The question for Sn3N4 (Fd-3m) is at which pressure its band gap reaches 1.21 eV, within 0.03 eV. We are answering it with r2SCAN calculations in VASP. Only 0, 3, 6, 9 and 12 GPa are open to us as settings for the runs.

We started at 0 GPa and got 0.93 eV. A value that is too low from the very end of the range narrows things down to one side. Our next run therefore used 6 GPa, and it returned 1.23 eV. That is within the tolerance, so the search ends here after two runs. By interpolation between the runs, exactly 1.21 eV lies at about 5.60 GPa.